The goal is a change in volume per atom of -2.885 % for Cu3Pt (Cu3Au type), within 0.200 %. We look for the pressure that gives it. The runs use PW91 in SIESTA 5.4.2. Nothing between the listed points is computed. The available settings are 3, 6, 9 and 12 GPa.

At 3 GPa, the first run gives -1.551 %.

With the extreme setting yielding an excessive value in the first run, the remaining candidates all lie on a single side. The subsequent calculation at 9 GPa returns -4.259 %.

Use the last two points for a linear estimate. That gives about 6.0 GPa. The available setting nearest to it is 6 GPa, with -2.943 %.

That is close enough to the target. The search took three runs.

This table puts every run from the text in one place. It keeps the order in which they ran.

| pressure (GPa) | change in volume (%) |
|---|---|
| 3 | -1.551 |
| 9 | -4.259 |
| 6 | -2.943 |